Here is the question. Which of these 11 films that contain sulfur has an electron affinity of 4.3 eV, within 0.1 eV? We calculate the electron affinity one candidate at a time, with r2SCAN in GPAW. We start from what earlier calculations give us. That is the band gap of every candidate, listed below.

```json
[
  {"candidate": "Cd3SeS2(110)", "crystal structure": "Cmc2_1", "film": "12.6 Å", "band gap (eV)": 1.93},
  {"candidate": "Pb4TeSe2S(001)", "crystal structure": "C2/m", "film": "14.2 Å", "band gap (eV)": 1.37},
  {"candidate": "Na2S(111)", "crystal structure": "antifluorite", "film": "3.8 Å", "band gap (eV)": 2.85},
  {"candidate": "SrAgSF(100)", "crystal structure": "P4/nmm", "film": "6.1 Å", "band gap (eV)": 0.93},
  {"candidate": "Li2S(11-20)", "crystal structure": "P6_3/mmc", "film": "3.9 Å", "band gap (eV)": 3.50},
  {"candidate": "BaMoS4(001)", "crystal structure": "I4_1/a", "film": "16.2 Å", "band gap (eV)": 1.36},
  {"candidate": "MgCd2S3(010)", "crystal structure": "Imm2", "film": "12.2 Å", "band gap (eV)": 2.47},
  {"candidate": "CdS(11-20)", "crystal structure": "wurtzite", "film": "6.2 Å", "band gap (eV)": 2.40},
  {"candidate": "Lu2S3(0001)", "crystal structure": "R-3c", "film": "6.0 Å", "band gap (eV)": 2.34},
  {"candidate": "Pb5Se2S3(010)", "crystal structure": "Immm", "film": "9.2 Å", "band gap (eV)": 1.14},
  {"candidate": "MgS(001)", "crystal structure": "rock salt", "film": "15.5 Å", "band gap (eV)": 3.50}
]
```

We can lean on earlier results for films that contain sulfur. In those, the electron affinity is mostly smaller where the band gap is larger. So we pick candidates with that in mind. We start with MgS(001). The result is 2.2 eV. Too low. We move to Cd3SeS2(110), whose band gap is smaller at 1.93 eV. That gives 4.3 eV. This meets 4.3 eV within the tolerance. So the search has found its crystal.